# Finding the share of Na replaced by Rb that gives NaBr (rock salt) a chosen longitudinal speed of sound

The question here is which share of Na replaced by Rb gives NaBr (rock salt) a longitudinal speed of sound of 3.38 km/s, to within 0.04 km/s. Calculations with PET-OMAD-S, run in UPET, are used to answer it. We can perform runs at 0, 25, 75 and 100 %, but at no other settings.

The first run, at 75 %, gives 2.78 km/s.

This is too low. One run does not show which way to move, so a second run is made at 0 %. It gives 3.37 km/s. This is within tolerance: 0 % gives 3.37 km/s, close enough to 3.38 km/s. That concludes the search after two runs.